Biaxial strain in the (001) plane as a control parameter for the phonon-limited hole mobility at 300 K in the strained plane of AlSb (zinc blende)

This section describes a search for the biaxial strain in the (001) plane that brings the phonon-limited hole mobility at 300 K in the strained plane of AlSb (zinc blende) to 480.84 cm²/(V s), with a tolerance of 10.00 cm²/(V s). All runs use PBEsol in Quantum ESPRESSO 7.5. The mobility also draws on other calculations: HSE06 bands from VASP, and GGA electron–phonon couplings from Quantum ESPRESSO. No setting other than 0, +0.5, +1 and +1.5 % can be used in a run.

The search is started at 0 %, where 460.86 cm²/(V s) is found. With the first run made at a limit of the range and its value too low, settings on only one side are left for consideration. +1 % is selected next. The result is 601.32 cm²/(V s). The runs at 0 % and +1 % lie on either side of the target, so an intermediate setting of +0.5 % is used. This gives 486.12 cm²/(V s). This is within the tolerance around the target of 480.84 cm²/(V s), and the search is ended after three runs.